For TiSi2 (Fddd), find the pressure that gives a lattice parameter a of 4.6332 Å, to within 0.0060 Å. You compute each setting with PET-OMAD-S in UPET 0.3.1. Only the settings 0, 4, 8 and 12 GPa are available for runs.

A first calculation at 0 GPa gives 4.7608 Å. The current value is too high. From physics we know that pressure usually shortens the lattice parameters, so 4 GPa is the sensible next choice. It yields 4.7138 Å. A linear estimate from the last two runs points to about 10.9 GPa. You take the closest setting, 12 GPa, and get 4.6359 Å. At 12 GPa the result, 4.6359 Å, lies within the tolerance. This takes three runs in total.